Which of 12 crystals that contain cadmium has a shear modulus of 24.4 GPa, within 0.6 GPa? To find out, we calculate the shear modulus with PET-OMat-S in UPET for one candidate after another. The table below lists the mean nearest-neighbour distance of each candidate, taken from earlier calculations.

| candidate | structure | mean nearest-neighbour distance (Å) |
|---|---|---|
| Mg2CdBi2 | P-3m1 | 3.05 |
| Zn3Cd3Te5Se | Cm | 2.68 |
| CdHg5Te6 | Pm | 2.88 |
| Cd4TeSeS2 | Amm2 | 2.63 |
| Mg3CdI2N2 | Cmm2 | 2.29 |
| MgCdF4 | Cmmm | 2.07 |
| CdPb2S3 | Immm | 2.83 |
| MgCd4S5 | I-4m2 | 2.54 |
| Mg2Cd2TeSe3 | R3m | 2.65 |
| CdSnPbSe3 | Cm | 2.91 |
| ZnCd2Hg3Te6 | P3m1 | 2.83 |
| CaCdSeS | Pmm2 | 2.66 |

We rely on a trend seen in earlier results for crystals that contain cadmium. Those with a larger mean nearest-neighbour distance mostly have a lower shear modulus. The search begins with ZnCd2Hg3Te6, and the result is 14.6 GPa. The value lies below the target. The next candidate, MgCd4S5, has a smaller mean nearest-neighbour distance of 2.54 Å and yields 18.2 GPa. Too low. Moving to a smaller mean nearest-neighbour distance, the search takes Mg3CdI2N2, at 2.29 Å, which returns 19.0 GPa. Since the value falls short of the target, MgCdF4 was taken next because of its smaller mean nearest-neighbour distance of 2.07 Å. The result is 30.2 GPa. No candidate was found. Going by the results collected and the rule used to choose candidates, a crystal that meets the target would have a mean nearest-neighbour distance between 2.07 Å and 2.29 Å. None of the candidates still untried falls there. The best result, 19.0 GPa, belongs to Mg3CdI2N2.